At which thickness of a film with (001) faces does the ionisation energy of AlN (rock salt) come to 4.96 eV, within 0.01 eV? We find out with PBEsol+D3 in PySCF 2.15.1. We take the structures as relaxed with PBEsol. The runs exist for 4, 6.1, 8.1 and 10.1 Å, and for no other settings.

The first run, at 6.1 Å, gives 5.05 eV.

The result lies too high. A single run cannot show the trend. We test 10.1 Å and get 4.96 eV. This meets the target of 4.96 eV. The search ends.